The pressure at which the change in volume per atom of Rb2HgF4 (I4/mmm) reaches -1.311 %, within 0.200 %, is sought. It is determined by calculations with PBEsol in GPAW. Calculations are available only at the settings 0.5, 1, 1.5 and 2 GPa.

The first run, at 1.5 GPa, gives -3.581 %. This is too low. Since one run does not show which direction to take, a second run is made at 0.5 GPa, giving -1.284 %. With this result inside the tolerance, the search is complete after two runs. The exact target, -1.311 %, corresponds to about 0.512 GPa when the runs are interpolated.